Tuning the density of states near the Fermi level of Ti2SiGe (Pmmm) by share of Ti replaced by Hf

The aim is to find the share of Ti replaced by Hf at which the density of states near the Fermi level of Ti2SiGe (Pmmm) reaches 0.581 states/eV per atom, within 0.009 states/eV per atom. This is determined by a series of LDA (VWN) calculations in FLEUR MaX-R8.1. Prior to these calculations, all structures were relaxed with PBEsol. Calculations are available only at the following settings: 0, 25, 50, 75 and 100 %.

The initial setting is 0 %. This gives 0.642 states/eV per atom.

The first run used the extreme setting, and the value it gave is too high. Only settings on one side of the range remain, so 50 % is tried next. It gives 0.577 states/eV per atom. This value satisfies the tolerance, and the search therefore ends.